Using VASP with vdW-DF-cx, we calculate the density of states near the Fermi level of 8 crystals that contain arsenic one at a time, until one reaches 0.33 states/eV per atom within 0.01 states/eV per atom. Before these calculations, the crystal structures were relaxed with PBEsol.

Each candidate's mean atomic mass is known beforehand and given below.

```
candidate	structure	mean atomic mass (u)
Ta2NbAs2P	Pm	105.9
Mg4CuAs3	P-6m2	48.2
BaPd2As2	I4/mmm	100.0
Zn4CuAs3	P-6m2	68.7
CaCo2As2	I4/mmm	61.6
Cd4CuAs3	P-6m2	92.2
Ag5AsBr2	R-3m	96.8
Al3AsN2	P3m1	30.6
```

For crystals that contain arsenic, earlier results mostly pair a higher mean atomic mass with a higher density of states near the Fermi level. Candidates are picked with this in mind. The first candidate is Ta2NbAs2P, with a density of states near the Fermi level of 0.42 states/eV per atom. The value lies above the target. Next is Cd4CuAs3, whose mean atomic mass of 92.2 u is lower, and it gives 0.33 states/eV per atom. Cd4CuAs3 meets the target with 0.33 states/eV per atom, after two runs.